**Finding a crystal with a chosen band gap among crystals that contain zirconium**

Out of 10 crystals that contain zirconium, I looked for one with a band gap of 5.8 eV, within 0.2 eV. Each candidate was calculated in turn using mBJ in VASP. Prior to the calculations reported here, each structure was relaxed with HSE06.

Below is a table of the candidates with their mean atomic mass, which is already known.

| candidate | mean atomic mass (u) |
|---|---|
| ZrGeO3 (cubic perovskite) | 42.37 |
| CaZrO3 (I4/mcm) | 35.86 |
| Zr3Mn3Ir3Si2Ge (Imm2) | 95.33 |
| Zr2SiGeO8 (I-4m2) | 34.26 |
| ZrO2 (fluorite) | 41.07 |
| ZrSnO4 (I-4m2) | 45.66 |
| Zr2Hf2SeS7 (Cm) | 70.23 |
| ZrO2 (P2_1/c) | 41.07 |
| SrZrO3 (I4/mcm) | 45.37 |
| ZrO2 (Pbcn) | 41.07 |

The choice of candidates was guided by earlier results for crystals that contain zirconium, in which a higher mean atomic mass is mostly accompanied by a smaller band gap.

The search started with ZrO2 (fluorite), giving a band gap of 4.5 eV.

The result falls short of the target, so Zr2SiGeO8 was chosen for its lower mean atomic mass (34.26 u). It gives 5.7 eV.

This is close enough to 5.8 eV to meet the tolerance, so this crystal is the one that was wanted.